Tuning the mean nearest-neighbour distance of HfSiC2 (P3m1) through the biaxial strain in the (0001) plane

The aim of this part of the work was to locate the biaxial strain in the (0001) plane for which the mean nearest-neighbour distance of HfSiC2 (P3m1) equals 1.9508 Å within a tolerance of 0.0005 Å. The calculations were carried out with PBEsol in Quantum ESPRESSO. Since runs are possible only at -1.6, -0.8, 0, +0.8 and +1.6 %, the answer is restricted to these values.

An initial calculation at 0 % yields 1.9453 Å. It is known that stretching a crystal usually moves its atoms apart. As the current result was too low, this pointed to +1.6 % as the next setting, and the run there gave 1.9507 Å. This value lies within the tolerance, so the search was complete after two runs.